Setting the density of KNbO3 (cubic perovskite) by varying the biaxial strain in the (001) plane

The target is a density of 4.527 g/cm³ for KNbO3 (cubic perovskite), with a tolerance of 0.009 g/cm³. The setting to be varied is the biaxial strain in the (001) plane. All runs use PBEsol in SIESTA 5.4.2. Runs are possible at 0, +0.75, +1.5 and +2.25 %, and at no other setting.

We begin at 0 %. The result is 4.703 g/cm³.

So far the result is too high. It is known that stretching a crystal usually lowers its density. The search therefore moves to +1.5 %. The value there is 4.588 g/cm³.

Drawing a straight line through the last two points, we expect the target near +2.30 %. The run at +2.25 %, the nearest setting, gives 4.532 g/cm³.

That value falls within the tolerance, and the search stops here.